The aim is to find which of 9 crystals that contain indium has a shear modulus of 10 GPa, within 1 GPa, calculating one candidate at a time with PET-OMAD-S in UPET. From earlier calculations, mean nearest-neighbour distance is already known for each candidate:

| candidate | mean nearest-neighbour distance (Å) |
|---|---|
| InAuSn (Amm2) | 2.841 |
| AlInP2 (R3m) | 2.408 |
| In3Ag3TeSe5 (Cm) | 2.746 |
| In4AsP3 (Cc) | 2.555 |
| InS (Pnnm) | 2.521 |
| In7CuAu4 (P-43m) | 2.765 |
| Zn4InAs3 (P4/mmm) | 2.625 |
| Ga3InN4 (Cm) | 1.969 |
| Ga2In5P7 (R3m) | 2.468 |

For crystals that contain indium, earlier results indicate that shear modulus mostly falls where mean nearest-neighbour distance is larger. The search uses this to pick candidates.

1. The search begins with Ga3InN4, which gives 81 GPa.
2. Too high. Next is InAuSn, whose mean nearest-neighbour distance of 2.841 Å is larger, with a result of 8 GPa.
3. From the last two results, a straight line points to a mean nearest-neighbour distance of about 2.817 Å. Closest to that is In7CuAu4, with 2.765 Å, which gives 10 GPa.

This crystal is the one that was looked for, and the search ends here.